### Ga2O3 (C2/m): density against biaxial strain in the (100) plane

The question is what biaxial strain in the (100) plane brings the density of Ga2O3 (C2/m) to 5.57 g/cm³, give or take 0.01 g/cm³. It is settled by GFN1-xTB calculations in tblite. No setting other than 0, +1.5, +3 and +4.5 % can be run.

The search begins at +4.5 %, which gives 5.36 g/cm³. +3 % is tried next because the value so far is too low and stretching a crystal usually lowers its density. The result is 5.44 g/cm³. Drawing a straight line through the last two results puts the target near +0.6 %. At 0 %, the nearest available, the value is 5.57 g/cm³. That meets the target of 5.57 g/cm³ within the tolerance, so no further runs are needed.